# ZnCd3Se4 (I-42m): determination of the number of layers that yields a target minimum direct gap

The number of layers at which the minimum direct gap of ZnCd3Se4 (I-42m) equals 0.77 eV within 0.06 eV is sought. Calculations are carried out with LDA in CP2K 2026.2. Prior to these calculations, all structures were relaxed with PBE+D3(BJ). Runs are possible at the following settings only: 1, 2, 3 and 5 layers.

At 2 layers, a value of 1.29 eV is obtained in the first run. The value obtained so far lies above the target. To determine the direction in which to proceed, a run at 3 layers is added, and 1.00 eV is obtained. The value moved toward the target without reaching it. The setting is therefore advanced further, to 5 layers, where 0.76 eV is obtained. With this result inside the tolerance, the search is complete after three runs.